Searching crystals that contain calcium for a target band gap

The search covers 12 crystals that contain calcium and seeks a band gap of 2.450 eV, within 0.060 eV, using HLE17 in VASP 6.6.1 for one candidate after another. Before these calculations, a relaxation with r2SCAN fixed the crystal structures.

The table below gives the known mean atomic mass for all candidates.

```
candidate	structure	mean atomic mass (u)
Sr2CaSe3	P-3m1	75.4
CaNbVO6	P-1	31.1
Sr2CaTe3	P-3m1	99.7
Sr2CaS3	P-3m1	51.9
CaCN2	P6_3/mmc	20.0
CaNbVO6	Cm	31.1
Ba2SrCaO8	Immm	44.2
BaCaO4	Cmmm	40.2
Ca2MgSe3	P-3m1	56.9
Ca2MgTe3	P-3m1	81.2
Ca2MgS3	P-3m1	33.4
Ca6GeO8	Fm-3m	29.4
```

Among crystals that contain calcium, a higher mean atomic mass mostly goes with a smaller band gap, according to earlier results. The search uses this to choose candidates.

The search starts with Ba2SrCaO8, whose band gap comes out at 3.777 eV. The value is too high, so Sr2CaTe3, with a higher mean atomic mass of 99.7 u, comes next and gives 2.479 eV. This crystal meets the target of 2.450 eV, so no further candidate follows.